**Search for the strain along [1-100] under uniaxial stress that gives Ge2Sb2Te5 (P-3m1) the wanted band gap**

For Ge2Sb2Te5 (P-3m1), the strain along [1-100] under uniaxial stress was sought at which the calculated band gap equals 0.23 eV within 0.01 eV. All runs used rVV10 in the unnamed plane-wave code. At -2.4, -1.6, -0.8 and 0 %, and at no other setting, runs could be performed.

The search begins at 0 %, where the result is 0.34 eV. Here the opening run sat at a limit of the range and came out too high. The search therefore turns to the remaining side, where -1.6 % gives 0.31 eV. Moving in the same direction but further, to -2.4 %, yields 0.24 eV. With this value inside the tolerance, the search is complete.

Below, the complete set of runs described in this section is given in the sequence in which they were made.

| strain (%) | band gap (eV) |
|---|---|
| 0 | 0.34 |
| -1.6 | 0.31 |
| -2.4 | 0.24 |